The question is which pressure brings the lattice parameter a of MgGa2O4 (spinel) to 8.442 Å, within 0.005 Å. Calculations with PBE in CP2K 2026.2 answer it. The available settings are 0, 1.5, 3 and 6 GPa. No others can be run.

The search starts at 0 GPa. The result is 8.495 Å. So far the result is too high. Since pressure usually shortens the lattice parameters, the next setting is 1.5 GPa. It gave 8.470 Å.

Fitting a straight line to the last two points puts the target at about 3.2 GPa. The run at 3 GPa, the nearest option, gives 8.445 Å. The value falls inside the tolerance. The search took three runs in all.